To find the biaxial strain in the (001) plane that brings the volume per atom of Hf2CoPtSi4 (Pm) to 15.202 Å³ within 0.040 Å³, runs with LDA in VASP 6.6.1 are made at several settings. Runs could be performed at 0, +1.5, +3 and +4.5 % and at no other settings.

At +4.5 %, the first run yields 15.668 Å³.

Here the value was too high, and stretching a crystal usually gives it more volume. The next setting chosen on that basis was +1.5 %, giving 15.208 Å³. The result falls within the tolerance, which concluded the search.